The strain along [110] under uniaxial stress at which ZnO (zinc blende) reaches a target uniaxial stress

We want to find the strain along [110] under uniaxial stress at which the uniaxial stress of ZnO (zinc blende) reaches -2.775 GPa, within 0.300 GPa. We answer this with calculations using PET-MAD-S 1.6 in UPET 0.3.1. The runs are limited to -2.4, -1.2, +1.2 and +2.4 %.

The first result, at -1.2 %, is -1.406 GPa. The result was too high, so the setting had to change. From physics, more stretching needs more tensile stress. This points to -2.4 %, which gave -2.813 GPa. That is close enough to the target of -2.775 GPa. The search stops here.